The search concerns which of 8 crystals of space group I4/m that contain oxygen has a minimum direct gap of 2.37 eV to within 0.07 eV. Candidates are evaluated one by one using LDA in VASP 6.6.1. All calculations were carried out on structures previously relaxed with r2SCAN.

The following table gives the mean atomic mass of each candidate, which is known in advance.

| candidate | mean atomic mass (u) |
|---|---|
| Sr2HfPbO6 | 65.69 |
| Sr2TiSnO6 | 43.78 |
| ZrSnPb2O6 | 72.03 |
| Ca2ZrSnO6 | 38.61 |
| Ba2CaWO6 | 59.46 |
| Sr2ZrTiO6 | 41.03 |
| Sr2HfSnO6 | 56.84 |
| Sr2ZrSnO6 | 48.12 |

For crystals of space group I4/m that contain oxygen, it is known from earlier results that the minimum direct gap is mostly smaller where the mean atomic mass is higher. This relation is applied when candidates are chosen.

The search begins with Sr2TiSnO6, for which a minimum direct gap of 3.03 eV is calculated. As the result is too high, Sr2HfSnO6 is calculated next, its mean atomic mass of 56.84 u being higher. It yields 4.10 eV. This result for Sr2HfSnO6 runs counter to the rule of thumb, so the mean atomic mass cannot be the sole determining factor. The search continues with the remaining candidates. A higher mean atomic mass is sought next because the value is too high, and ZrSnPb2O6, with a mean atomic mass of 72.03 u, gives 2.33 eV. With this value, the target of 2.37 eV is reached, and this crystal was taken as the answer after three runs.